## Finding the share of Ga replaced by Al that gives Ga2O3 (R-3c) a target lattice parameter c

Runs with r2SCAN in VASP are used to find the share of Ga replaced by Al at which the lattice parameter c of Ga2O3 (R-3c) equals 13.4194 Å within 0.0300 Å. Calculations are available only at the following settings: 0, 25, 50, 75 and 100 %.

The search begins at 25 %, with a result of 13.3456 Å. Since the result is too low and one run cannot tell the direction, a second run follows at 0 %. It gives 13.4728 Å. Between the neighbouring settings 0 % and 25 % the result passes the target value of 13.4194 Å, but neither lies within the tolerance. The best available setting is 0 %, which gives 13.4728 Å. Interpolating linearly puts the target at about 10 %.